# Strain along [0001] under uniaxial stress as a handle on the minimum direct gap of Cd4Te2SeS (P3m1)

At which strain along [0001] under uniaxial stress does the minimum direct gap of Cd4Te2SeS (P3m1) come to 0.738 eV, within 0.010 eV? Calculations with HSE06 in PySCF 2.15.1 answer this. Before these calculations, the structures had been relaxed with another method, PBEsol. For this exercise, the available settings are limited to -2, -1, 0, +1 and +2 %.

We start at +1 % and obtain 0.673 eV.

At this point the result is too low, but one run cannot show the direction. A second run at −1 % yields 0.783 eV.

From a linear estimate based on the last two runs, the target lies near −0.2 %. The closest setting we can use is 0 %, giving 0.731 eV.

That is close enough to 0.738 eV to lie within the tolerance, so the search stops after three runs.